## Pressure as a means to set the mean nearest-neighbour distance of Ta5NbRu6 (C2/m)

At which pressure does the mean nearest-neighbour distance of Ta5NbRu6 (C2/m) reach 2.678 Å, within 0.001 Å? We answer this with PBEsol calculations in CP2K 2026.2. The accessible settings are restricted to 0, 2, 4 and 6 GPa.

At 0 GPa, the result is 2.690 Å.
The current value is too high, and pressure usually brings the atoms closer together. The search therefore moves to 4 GPa, with 2.678 Å.
This is within tolerance of the target, and no further runs are needed.